We want a crystal among 11 crystals of space group P3m1 that contain chlorine whose lattice parameter a is 3.89 Å to within 0.03 Å. Each candidate is calculated separately with PET-MAD-S 1.6+D3(BJ) in UPET 0.3.1.

The following table gives the mean atomic mass, already known, for each candidate.

| candidate | mean atomic mass (u) |
|---|---|
| ZnCd3Br2Cl6 | 64.6 |
| Zn2NCl | 45.1 |
| Ca2BrCl3 | 44.4 |
| CuBiAsCl | 95.7 |
| CuBiPCl | 84.7 |
| CuBiSbCl | 107.4 |
| Ag4I3Cl | 106.0 |
| Zn2BrCl3 | 52.8 |
| TiAsCl | 52.7 |
| LiAg2BrCl2 | 62.2 |
| Cd2BrCl3 | 68.5 |

The choice follows a trend from earlier results for crystals of space group P3m1 that contain chlorine: where the mean atomic mass is higher, the lattice parameter a is mostly larger as well.

The first calculation, for TiAsCl, gives a lattice parameter a of 3.48 Å. The result lies below the target. A crystal with a higher mean atomic mass comes next, CuBiPCl (84.7 u), and gives 3.80 Å. A straight line through the last two results puts the target at a mean atomic mass of about 93.7 u. Of the remaining candidates, CuBiAsCl comes nearest (95.7 u) and gives 3.88 Å. With this result, the crystal fits the target of 3.89 Å, and no further candidates are needed. The search took three runs.